There are 15 crystals that contain silicon to choose from, and the one wanted has a band gap of 0.54 eV, to within 0.07 eV. Its band gap is found by calculations with WC in PySCF 2.15.1, done for one candidate after another. For the relaxation of the crystal structures, PBEsol was used, a different method from the one behind these values.

The mean atomic mass of each candidate is already known and is listed in the table below.

| candidate | structure | mean atomic mass (u) |
|---|---|---|
| Si7Ge | Amm2 | 33.7 |
| SiSn3C4 | P-43m | 54.0 |
| SiC3 | R3m | 16.0 |
| Si4GeC3 | P-43m | 27.6 |
| SiGe3 | P6_3mc | 61.5 |
| SiGe | zinc blende | 50.4 |
| Si3Sn | P-4m2 | 50.7 |
| MoSiC2 | P-4m2 | 37.0 |
| Si4SnC5 | P3m1 | 29.1 |
| Fe3Si | Fm-3m | 48.9 |
| VCoSi | half-Heusler | 46.0 |
| La2FeRuSi2 | P-4m2 | 81.8 |
| SiC | P6_3mc | 20.0 |
| Pt3Si2 | Cmcm | 128.3 |
| PtSi | CsCl type | 111.6 |

Earlier results for crystals that contain silicon show that those with a higher mean atomic mass mostly have a lower value of the band gap. This was used to guide the choice of candidates.

1. SiC is calculated first, with a result of 2.00 eV.
2. The value is too high. The next choice is therefore La2FeRuSi2, which has a higher mean atomic mass of 81.8 u, and its result is 0.00 eV.
3. A linear estimate points to a mean atomic mass of about 65.1 u. Among the remaining crystals, SiGe3 is closest (61.5 u). For it, 0.16 eV is found.
4. Since the result is below the target, a crystal with a lower mean atomic mass is chosen next. This is VCoSi, whose mean atomic mass is 46.0 u, and it gives 0.54 eV.

With this value inside the tolerance, this crystal is the one that was looked for.